The aim here is to find the pressure that gives NaTlO2 (R-3m) an isotopically pure lattice thermal conductivity at 300 K of 4.66 W/(m K), within 0.08 W/(m K). I ran the calculations with PET-OMAD-S in UPET 0.3.1. Runs can be done at 0, 1.5, 3 and 4.5 GPa and at no other setting.

I began with a run at 1.5 GPa and got 5.16 W/(m K). The result lies above the target, but one run says nothing about the direction, so I added a run at 3 GPa. That gave 5.72 W/(m K). Drawing a straight line through the last two results, I expected the target near 0.2 GPa. The closest setting I could use was 0 GPa, which gave 4.66 W/(m K). This run meets the target. The answer is 0 GPa, with 4.66 W/(m K), found in three runs.